Runs with PET-OMat-S in UPET 0.3.1 are used to find the biaxial strain in the (0001) plane at which Zn3HgS4 (P3m1) reaches an in-plane stress of -0.81 GPa. A deviation of up to 0.20 GPa is accepted. Calculations are available only at -1.5, -0.75, +0.75 and +1.5 %.

The starting point is -1.5 %. There the value is -1.87 GPa. A result that is too low calls for a change of setting. The change is chosen because more stretching needs more tensile stress. +0.75 % is taken next. It yields 0.85 GPa. The last two runs define a straight line. It meets the target at about -0.62 %. The next run is at -0.75 %, the nearest available setting, and gives -0.91 GPa. The target of -0.81 GPa is reached within the tolerance. The search ends after three runs.